This search looked for the strain along [0001] under uniaxial stress that gave Al3Pt2 (P-3m1) a maximum zone-centre phonon frequency without LO shift of 329 cm⁻¹, within 2 cm⁻¹. The maximum zone-centre phonon frequency without LO shift was calculated with PET-OMat-S, using UPET 0.3.1. For this question, the available settings were -2.4, -1.2, 0, +1.2 and +2.4 %, and each run used one of these values.

I started at +2.4 %, which gave 323 cm⁻¹.

The value from the first run was too low, and that run had been made at one end of the range of settings. This left only settings on one side, and of these +1.2 % was run next, giving 333 cm⁻¹.

No setting met the tolerance. Neighbouring settings +1.2 % and +2.4 % gave results on either side of 329 cm⁻¹, yet both were too far from it. Of the two, +1.2 % came closest with 333 cm⁻¹. Interpolating linearly between them gave an estimate of about +1.7 %.